At which biaxial strain in the (001) plane does the density of Rb2Se2SN2O3 (Pm) reach 3.079 g/cm³, within 0.004 g/cm³? Calculations with MACE-MPA-0+D3(BJ) in MACE 0.3.16 answer this. Runs are possible only at -0.8, 0, +0.8 and +1.6 %.

A first calculation at 0 % returns 3.054 g/cm³. The value so far is too low. Since stretching a crystal usually lowers its density, the next run moves to −0.8 %, which gives 3.081 g/cm³.

The target of 3.079 g/cm³ is met within the tolerance, and the search is complete after two runs. Exactly 3.079 g/cm³ would correspond, by interpolation, to about −0.741 %.